# Locating a wanted maximum gap near the Fermi level among point defects in crystals that contain magnesium

Among 14 point defects in crystals that contain magnesium, one with a maximum gap near the Fermi level of 1.93 eV within 0.10 eV is the goal. We compute the maximum gap near the Fermi level candidate by candidate with PBE in the unnamed code. Earlier calculations give the distance to the site's neighbours of each candidate, as the table below lists.

\begin{tabular}{lrrr}
\hline
candidate & crystal structure & defect & mean distance to neighbours (Å) \\
\hline
MgZnSn4O10 & Amm2 & In-doped, cell of 48 atoms & 2.189 \\
MgMnTe2 & P-4m2 & In-doped, cell of 32 atoms & 2.968 \\
Mg3SbAs & Pmm2 & Na-doped, cell of 30 atoms & 3.073 \\
Mg4Zn3O7 & C2/m & Cl-doped, cell of 42 atoms & 2.429 \\
Mg3Zn2O5 & R-3m & N-doped, cell of 40 atoms & 2.141 \\
Mg2ZnCd4HgTe8 & Imm2 & 6.25\% Sb & 2.782 \\
MgMnZn2Cl8 & – & Al-doped, sheet, cell of 36 atoms & 2.365 \\
MgZn2O3 & Cmc2\_1 & Ni-doped, cell of 24 atoms & 1.995 \\
MgZn2HgTe4 & P-4m2 & Cu-doped, cell of 32 atoms & 2.612 \\
Mg2As2O7 & C2/m & Si-doped, cell of 33 atoms & 1.636 \\
Mg2Zn5O7 & R3m & Al-doped, cell of 42 atoms & 1.819 \\
MgZnSiGeO6 & R3 & Sb-doped, cell of 40 atoms & 2.303 \\
Mg2SiSnO6 & R3 & Al-doped, cell of 40 atoms & 1.946 \\
MgZnO2 & Cm & Se-doped, cell of 32 atoms & 2.398 \\
\hline
\end{tabular}

Among point defects in crystals that contain magnesium, a larger distance to the site's neighbours mostly goes with a smaller maximum gap near the Fermi level, as earlier results show. The search uses this to pick candidates.

We begin with Mg2ZnCd4HgTe8 with 6.25% Sb and obtain 0.44 eV. The result falls short of the target. We turn to a crystal with a smaller distance to the site's neighbours, N-doped Mg3Zn2O5 with 2.141 Å, and obtain 1.95 eV. With this result, the search has found the crystal it looks for.